### Finding the strain along [0001] under uniaxial stress that gives Mn3Al3Ir2 (P-6m2) a target density

I wanted to find the strain along [0001] under uniaxial stress at which Mn3Al3Ir2 (P-6m2) has a density of 8.44 g/cm³, give or take 0.01 g/cm³, and used PBE in VASP to get there. I can only run the calculations at -2, -1, 0, +1 and +2 %, so the answer has to come from one of those settings.

My first run was at 0 %, which gives 8.57 g/cm³.
The current value is too high. I went to +1 % because stretching a crystal usually lowers its density, and that run returned 8.51 g/cm³.
A straight line through the last two runs reaches the target at about +2.2 %. The nearest setting I can use is +2 %, which gives 8.44 g/cm³.
That is within the tolerance, so I stopped there.